Search among 12 crystals that contain nitrogen for an effective hole mass of 0.57 mₑ, within 0.04 mₑ. Each effective hole mass is calculated separately, with SCAN in VASP. Structures: relaxed first with r2SCAN, a separate method.

Below is the band gap for each candidate, taken from earlier calculations.

```
candidate,band gap (eV)
Si5SnN8 (Pm),3.5
SnH5CI3N2 (Amm2),0.9
Sc3Al3In2N8 (Cm),2.3
B6AsN5 (Cm),0.8
Si3Ge3N8 (Pm),3.8
Sc3Ti2N3O4 (I-4m2),0.8
Sc3InN4 (P2_1/m),1.2
HfSi5N8 (Pm),3.4
AlInB2N4 (Cm),1.3
Sc3Al3Ga2N8 (Cm),1.9
CaMgMo2N6 (Cm),0.5
YSc4N5 (R-3m),0.3
```

Earlier results for crystals that contain nitrogen show a trend. Those with a larger band gap mostly have a larger effective hole mass. This guides the choice.

Start with AlInB2N4. Result: 0.97 mₑ. Since the result is too high, the next candidate has a smaller band gap. This is YSc4N5, with 0.3 eV. Its result: 0.35 mₑ. The value falls short. The choice moves to a larger band gap: SnH5CI3N2, at 0.9 eV. It gives 0.13 mₑ. For SnH5CI3N2 the value went the wrong way. The rule of thumb failed here. The band gap is not the only factor. The search continues. Since the result is too low, the next candidate has a larger band gap. This is Sc3InN4, with 1.2 eV. Its result: 0.55 mₑ. The result is within the tolerance. The search ends with this crystal.